**A screen of crystals of space group Cm by maximum zone-centre phonon frequency without LO shift**

Using SevenNet-0 in SevenNet, we calculate the maximum zone-centre phonon frequency without LO shift of 12 crystals of space group Cm one by one until one reaches 522.6 cm⁻¹, within 20.0 cm⁻¹. The following table collects the mean nearest-neighbour distance of the candidates from earlier calculations.

```
candidate,mean nearest-neighbour distance (Å)
YScAl2N4,2.0754
HfTa5Si3C3,2.2740
ZrTa5Si3C3,2.2793
MgCu3O4,1.9617
Ni3Sn2Bi2,2.6424
CuAgSi4As6,2.4144
YScIn2N4,2.3103
ZnIn4SiN6,1.9670
YScGa2N4,2.1466
Si2Sn3,2.5461
Y2HfGeO7,1.9262
Al2In3BP6,2.2968
```

Earlier data on crystals of space group Cm show a tendency that helps here. Those with a larger mean nearest-neighbour distance mostly have a lower maximum zone-centre phonon frequency without LO shift, and the next candidate is chosen accordingly.

1. The first calculation, for Al2In3BP6, gives a maximum zone-centre phonon frequency without LO shift of 559.7 cm⁻¹.
2. Because this is too high, we try YScIn2N4, which has a larger mean nearest-neighbour distance (2.3103 Å), and obtain 542.3 cm⁻¹.

At 542.3 cm⁻¹, the value for YScIn2N4 is close enough to 522.6 cm⁻¹, so the search is complete after two runs.